Calculations with LDA in SIESTA 5.4.2 were performed for one candidate at a time, in order to identify among 12 crystals that contain iridium one whose mean nearest-neighbour distance is 1.86 Å, within 0.02 Å.

For all candidates, the mean atomic mass is known in advance, as listed below.

| candidate | structure | mean atomic mass (u) |
|---|---|---|
| IrAs | NiAs type | 134 |
| TaCuIr2 | P4/mmm | 157 |
| AgAu3PtIr | P4mm | 181 |
| CdCoIrSi | P4mm | 98 |
| Cu6RhIr | P-6m2 | 85 |
| Ba2IrO4 | I4/mmm | 76 |
| MnIrS4 | P2_1/c | 63 |
| CuIrMo2 | Pmm2 | 112 |
| TiZnGaIr | F-43m | 94 |
| Co2IrSn3 | Cmmm | 111 |
| PdIrGe | P6_3/mmc | 124 |
| Ir2WMoO10 | Cm | 59 |

Among crystals that contain iridium, a higher mean atomic mass has been found in earlier results to go mostly with a larger mean nearest-neighbour distance, and the choice of candidates was guided accordingly.

A value of 2.18 Å was obtained for the first candidate, Ba2IrO4.

The target having been exceeded, Ir2WMoO10 was chosen for its lower mean atomic mass of 59 u. Its calculation gave 1.87 Å.

With this, the sought crystal was found after two runs in total.